**Candidates among films with (100) faces that contain germanium for a wanted surface energy**

The question was which of these 11 films with (100) faces that contain germanium has a surface energy of 1.43 J/m², give or take 0.06 J/m². I ran the candidates one by one with PBE in CP2K 2026.2. The table lists the mean nearest-neighbour distance of every candidate. These values come from earlier calculations.

| candidate | crystal structure | film | mean nearest-neighbour distance (Å) |
|---|---|---|---|
| Ti2Si3Ge(100) | C2 | 4.2 Å | 2.462 |
| WGe2(100) | I4/mmm | 10.0 Å | 2.671 |
| NiPtGe2(100) | Pmn2_1 | 3.7 Å | 2.501 |
| WSiGe(100) | I4mm | 9.8 Å | 2.610 |
| TiTaSiGe(100) | Pmn2_1 | 7.0 Å | 2.527 |
| GeSnO4(100) | Cmmm | 6.5 Å | 1.918 |
| NiPdGe2(100) | Pmn2_1 | 7.1 Å | 2.408 |
| SiGeO4(100) | P2_1 | 4.4 Å | 1.662 |
| TiNiGe(100) | Pnma | 12.3 Å | 2.403 |
| MoSiGe(100) | Cmmm | 9.3 Å | 2.580 |
| NiRuGe2(100) | P2_1 | 14.3 Å | 2.443 |

Earlier results help here. For films with (100) faces that contain germanium, those with a larger mean nearest-neighbour distance mostly show a higher surface energy. So the mean nearest-neighbour distance guides the search.

The first candidate was NiPdGe2(100). Its surface energy came out at 1.20 J/m². That is too low, so I picked a crystal with a larger mean nearest-neighbour distance: TiTaSiGe(100), at 2.527 Å. It gave 1.65 J/m². A straight line through the two latest results hits the target at a mean nearest-neighbour distance of about 2.469 Å. The best match left is Ti2Si3Ge(100), at 2.462 Å, and it gave 1.47 J/m². This one fits, so I stopped here.